The mean nearest-neighbour distance of LiCrPBr (P3m1) as a function of biaxial strain in the (0001) plane

The aim was to find the biaxial strain in the (0001) plane at which the mean nearest-neighbour distance of LiCrPBr (P3m1) came to 2.524 Å, within 0.002 Å. The runs used PBEsol in GPAW. Only a fixed set of settings was available for the simulations: 0, +1.5, +3 and +4.5 %.

A first calculation at 0 % yielded 2.511 Å.

The value so far was too low. Since stretching a crystal usually moves its atoms apart, the next run used +3 %, which gave 2.541 Å.

The last two runs, joined by a straight line, pointed to roughly +1.3 %. At +1.5 %, the closest setting on offer, the result was 2.525 Å.

With that, the target of 2.524 Å was met, and the search stopped.